We look for a volume per atom of 15.68 Å³, within 0.40 Å³, among 12 crystals of space group R-3m that contain silver. Each candidate gets its own vdW-DF-cx calculation in SIESTA.

Already known for all candidates is the mean atomic mass, listed here:

| candidate | mean atomic mass (u) |
|---|---|
| GaAgO2 | 52.40 |
| ZnAg | 86.62 |
| Lu4Ag2AuIr | 163.10 |
| Lu4Ag2AuPt | 163.46 |
| AgBiS2 | 95.24 |
| LiAg | 57.41 |
| Lu4Ag2AuRu | 151.71 |
| Cu3AgO2 | 55.08 |
| InAgO2 | 63.67 |
| AgBiSe2 | 118.70 |
| CuAg | 85.71 |
| AgBiTe2 | 143.01 |

Earlier results for crystals of space group R-3m that contain silver show that a higher mean atomic mass mostly goes with a larger volume per atom. This guides the choice among these candidates.

1. InAgO2 is calculated first and gives 15.06 Å³.
2. Below target. We move to a higher mean atomic mass and calculate CuAg, at 85.71 u. This gives 14.48 Å³.
3. Contrary to the rule of thumb, CuAg moved the result away from the target. The mean atomic mass does not account for everything. More candidates follow. Since the result is too low, the next choice is AgBiS2, with a higher mean atomic mass of 95.24 u. The calculation gives 21.88 Å³.
4. By a linear estimate, the target corresponds to a mean atomic mass of about 87.26 u. Among those left, ZnAg (86.62 u) is closest. The calculation gives 15.61 Å³.

This crystal is the one we were looking for. The search ends after four runs.